## Finding the biaxial strain in the (0001) plane that gives SiC (P6_3mc) the wanted density

The aim here is to find the biaxial strain in the (0001) plane at which the density of SiC (P6_3mc) reaches 3.210 g/cm³, within 0.007 g/cm³. The calculations use Tersoff in LAMMPS 22 Jul 2025. Only the settings -0.8, 0, +0.8 and +1.6 % were available for the calculations.

Our first run is at 0 %, and it comes out at 3.301 g/cm³. The value so far is too high. Since stretching a crystal usually lowers its density, the next setting should lie on the side that corrects this, so we try +0.8 %, which gives 3.253 g/cm³. From the last two runs, a linear estimate gives about +1.52 %. We take the nearest available setting, +1.6 %, and obtain 3.207 g/cm³. The result is within the tolerance, so the search is complete after three runs in total.